Search for a wanted mean nearest-neighbour distance among crystals that contain phosphorus

Which of 11 crystals that contain phosphorus has a mean nearest-neighbour distance of 2.607 Å, within 0.030 Å? To answer this, the mean nearest-neighbour distance is calculated with GFN1-xTB in tblite for one candidate after another. For each candidate, the mean atomic mass is already known and is given in the following table.

| candidate | mean atomic mass (u) |
|---|---|
| B3PN2 (Imm2) | 15.24 |
| Al6AsP5 (P3m1) | 32.64 |
| Al2In3P4N (R3m) | 53.63 |
| AlGa2InP4 (P222_1) | 50.64 |
| Ga7SbAs7P (Cm) | 72.83 |
| In8AsP7 (Cm) | 75.64 |
| Al3InAsP3 (Pmm2) | 45.45 |
| Al3GaInP5 (R3m) | 42.04 |
| In4SbP3 (R3m) | 84.25 |
| In6As4PN (Pm) | 86.13 |
| AlB3P2N2 (P-6m2) | 18.67 |

Among crystals that contain phosphorus, a higher mean atomic mass has mostly gone together with a larger mean nearest-neighbour distance in earlier results, and the search uses this to choose the next candidate.

1. A first calculation for Al6AsP5 gives a mean nearest-neighbour distance of 2.397 Å.
2. That is too low. A candidate with a higher mean atomic mass is needed, so AlGa2InP4 (50.64 u) comes next and gives 2.422 Å.
3. This is too low, so the next candidate has a higher mean atomic mass: Ga7SbAs7P, whose mean atomic mass is 72.83 u. It gives 2.478 Å.
4. Since the value is too low, the next choice is In4SbP3, with a higher mean atomic mass of 84.25 u. The result is 2.604 Å.

With this result, the search for a crystal near 2.607 Å is complete.